The aim is to find the biaxial strain in the (0001) plane at which the volume per atom of Ga2PN (P3m1) comes to 16.04 Å³, within 0.07 Å³, using PET-OMAD-S calculations in UPET. The accessible settings are limited to -3, -1.5, 0, +1.5 and +3 %, and no intermediate values can be run.

At 0 %, the first run gives 15.42 Å³. It is known that stretching a crystal usually gives it more volume. With the current value too low, the search moves to +3 %, and the run returns 16.08 Å³. This meets the target of 16.04 Å³ within the tolerance, and no further runs are needed after two runs.